Which of the crystals that contain titanium meets the density of states near the Fermi level requirement

We calculate the density of states near the Fermi level of 12 crystals that contain titanium one by one with PBEsol in VASP until one lands within 0.030 states/eV per atom of 1.085 states/eV per atom.

The table below lists the mean nearest-neighbour distance of each candidate from earlier calculations.

| candidate | structure | mean nearest-neighbour distance (Å) |
|---|---|---|
| TiInFeCo | F-43m | 2.585 |
| NaTi2O4 | Imm2 | 1.943 |
| Ti3Mo5 | C2/m | 2.650 |
| TiFeTe4 | P2/m | 2.610 |
| ZrTi3Si2Ge2 | Pm | 2.527 |
| TiPd | P2_1/m | 2.672 |
| HfTiMo2 | P2/m | 2.684 |
| TiCrN2 | R-3m | 2.060 |
| ZrTiMoN3 | I4mm | 2.108 |
| TiAl2Co2 | I4mm | 2.464 |
| TiNb2CN2 | P3m1 | 2.163 |
| Ti2NbP2C | P3m1 | 2.323 |

The choice draws on earlier results for crystals that contain titanium: where the mean nearest-neighbour distance is larger, the density of states near the Fermi level is mostly higher as well.

The first candidate is TiFeTe4, with a density of states near the Fermi level of 0.748 states/eV per atom. Too low. The next choice is TiPd, with a larger mean nearest-neighbour distance of 2.672 Å, and it returns 1.065 states/eV per atom. This crystal meets the target of 1.085 states/eV per atom, so the search ends after two runs.